We want to know at what pressure the mean nearest-neighbour distance of In3Ni2 (P-3m1) comes to 2.59 Å, give or take 0.01 Å. To find out, we run PBEsol in GPAW 26.7.0. Calculations are limited to this set: 0, 4, 8 and 16 GPa.

At 0 GPa, our first calculation gives 2.61 Å. We know that pressure usually brings the atoms closer together. With the current value too high, that points towards 4 GPa, and the run there gives 2.59 Å. The result lies within the tolerance, which completes the search.